The aim is to find the biaxial strain in the (0001) plane that gives SrMgSe2 (R-3m) a volume per atom of 25.560 Å³, to within 0.050 Å³. Runs with PBE in GPAW settle the question. Runs are available only at the following settings: -1.5, -0.75, 0, +0.75 and +1.5 %.

Starting at +0.75 %, the calculation gives 26.051 Å³. Going to 0 % is the natural next step, because the value is too high and stretching a crystal usually gives it more volume. The run at 0 % gives 25.799 Å³.

The last two runs, joined by a straight line, give an estimate of about -0.71 %. The next run therefore goes to -0.75 %, the nearest available setting, giving 25.545 Å³. This result is close enough to the target of 25.560 Å³, and the search stops after three runs.